**Search over strain along [11-20] under uniaxial stress for a set density of CoIr (R-3m)**

The question is which strain along [11-20] under uniaxial stress brings the density of CoIr (R-3m) to 16.98 g/cm³, within 0.01 g/cm³. Calculations with AM05 in VASP answer it. The set of possible settings is limited to -0.8, 0, +0.8 and +1.6 %.

At 0 %, the first result is 16.91 g/cm³. So far the result is too low. Since stretching a crystal usually lowers its density, the next setting is -0.8 %. It gave 16.98 g/cm³. This meets the target of 16.98 g/cm³ within the tolerance. The search stops after two runs.